Using ABINIT 10.8.3 with G0W0@LDA, a series of runs is made to locate the biaxial strain in the (111) plane at which the band gap of ZnS (zinc blende) matches 3.208 eV to within 0.006 eV. The geometries used here are not relaxed with the same method as the properties. They come from an earlier relaxation with PBE. The set of permitted settings is limited to -2, -1, 0, +1 and +2 %, and any run must use one of these.

The search begins at 0 %, where the value is 3.152 eV. Since the result falls short of the target and one run alone cannot indicate the direction, a second run at +1 % is made. This gives 3.033 eV. Reversing direction after a step the wrong way, a run at -1 % gives 3.192 eV. Continuing in the same direction, since the last step did not go far enough, a run at -2 % gives 3.206 eV. With this the target of 3.208 eV is met to within tolerance, and no further runs are needed.